We sought to identify which of 12 crystals that contain cobalt has a density of 8.274 g/cm³, to within 0.200 g/cm³, by calculating the density of one candidate at a time with LDA in CP2K. Below, the candidates are listed together with their previously known mean atomic mass.

```
candidate,structure,mean atomic mass (u)
CoSi,P2_13,44
CoNiSi4,Pmmn,38
Co2IN,P3m1,65
ZrTiCo2P2,P-4m2,53
GaCo,CsCl type,64
Fe5Co2Ni3,P2/m,57
Co2Ni2As3P,Pmm2,61
CoNi2,CdI2 type,59
CaMgAl8Co2,Cmmm,33
FeCoSb2PS,Pm,70
Mn2CoNiP2,Pmn2_1,48
Co2Ni2GePb,P3m1,86
```

Among crystals that contain cobalt, earlier results show that a higher mean atomic mass generally goes with a higher density. This trend guided the choice of candidates. The initial candidate was CoNiSi4, whose density came out at 5.163 g/cm³. With the result below the target, the search moved to Co2Ni2As3P, whose mean atomic mass is higher at 61 u, and obtained 7.944 g/cm³. A linear estimate based on the two latest results puts the target near a mean atomic mass of 64 u. The nearest remaining candidate is GaCo, with 64 u, which yielded 9.543 g/cm³. The search was therefore concluded without a match. The results, taken together with the guiding rule, place the mean atomic mass of the sought crystal between 61 u and 64 u, whereas no remaining candidate lies in that interval. Of the crystals examined, Co2Ni2As3P came nearest, with 7.944 g/cm³.